The aim was to find the pressure at which the mean nearest-neighbour distance of Ga2BiAs (P-4m2) reached 2.7152 Å, within 0.0010 Å. Calculations with r2SCAN in the unnamed plane-wave code were used to answer this. Calculations could be carried out only at 0, 0.5, 1, 1.5 and 2 GPa.

The first run, at 0.5 GPa, gave 2.7200 Å. At this point the result was too high. It is known that pressure usually brings the atoms closer together. The search therefore moved to 1 GPa, which gave 2.7150 Å.

This value was accepted as within the tolerance, which ended the search. An interpolation between the runs placed the exact value of 2.7152 Å at about 0.980 GPa.